A crystal with a density of 7.41 g/cm³, within a tolerance of 0.20 g/cm³, is sought among 13 crystals of space group R-3m. Calculations are performed one crystal at a time, with MACE-MPA-0 in MACE 0.3.16.

Known values of the mean atomic mass for all candidates are given in the following table.

\begin{tabular}{lr}
\hline
candidate & mean atomic mass (u) \\
\hline
TiCo4W & 78 \\
HfTiSe4 & 90 \\
HfNb4C5 & 61 \\
TiAl3Co3W & 61 \\
Co3Cu3Sn2 & 76 \\
Zr3Hf4N7 & 78 \\
LaZnPO & 63 \\
Sc4VN5 & 30 \\
ZrMoN2 & 54 \\
Lu4MgZnPd2 & 125 \\
AlPt & 111 \\
Ti4AlN5 & 29 \\
Mg4MnO5 & 23 \\
\hline
\end{tabular}

For crystals of space group R-3m, earlier results indicate that the density is mostly higher where the mean atomic mass is higher. The candidates are chosen on this basis.

A first calculation for TiCo4W gave a density of 10.53 g/cm³.

To bring the value down, the search moved to a lower mean atomic mass: Sc4VN5, with 30 u, gave 4.62 g/cm³.

A straight line through the last two results put the target at a mean atomic mass of about 53 u. Of the remaining candidates, ZrMoN2 came nearest (54 u) and gave 7.90 g/cm³.

After three runs, the search was concluded. According to the guiding rule and the values computed so far, a suitable crystal would be expected to have a mean atomic mass in the range from 30 u to 54 u. None of the remaining candidates lies in this range. Of the crystals examined, ZrMoN2 came closest, with 7.90 g/cm³.